PBE calculations in VASP 6.6.1 are used to find at which strain along [0001] under uniaxial stress the mean nearest-neighbour distance of MgSnN2 (R3m) equals 2.0692 Å, within 0.0005 Å. The accessible settings are limited to 0, +1, +2 and +3 %, and no intermediate values can be run.

The first run, at 0 %, gives 2.0654 Å.

Physically, stretching a crystal usually moves its atoms apart. The value so far being too low, the next run uses +1 % and produces 2.0689 Å. Here the result falls within the tolerance, which concludes the search.